We look among 14 crystals that contain lithium for an elastic constant C12 of 107 GPa, within 4 GPa. The elastic constant C12 is computed for a single candidate at a time, using r2SCAN in GPAW 26.7.0.

For each candidate, the volume per atom comes from earlier calculations. They are listed here.

```
candidate     structure  volume per atom (Å³)
Li3SbTe4          P-43m                 39.39
Li2AgPb           F-43m                 18.76
LiGa2Pt         Heusler                 14.27
LiAl2Rh         Heusler                 13.57
Li2InAg           F-43m                 17.59
Li2InPt           F-43m                 15.92
LiNi2Sn         Heusler                 13.15
LiInAg2         Heusler                 17.75
Li2CdSi         Heusler                 15.77
NaLi5Sb2           P3m1                 21.44
NaLiS          P6_3/mmc                 17.70
Li2Se      antifluorite                 18.06
Li2InNi           F-43m                 14.64
LiAlGe     half-Heusler                 17.88
```

The choice follows a trend seen in earlier results for crystals that contain lithium. In these crystals, the elastic constant C12 mostly falls as the volume per atom rises. A larger volume per atom usually means a lower elastic constant C12. We start with Li2InAg. The result is 43 GPa. That falls short. Next is LiNi2Sn, whose volume per atom is smaller at 13.15 Å³. The calculation yields 122 GPa. Draw a straight line through the last two points. It reaches the target at a volume per atom of roughly 13.99 Å³. LiGa2Pt, at 14.27 Å³, is the closest match left. It gives 109 GPa. That is close enough to 107 GPa. The search among the crystals ends here.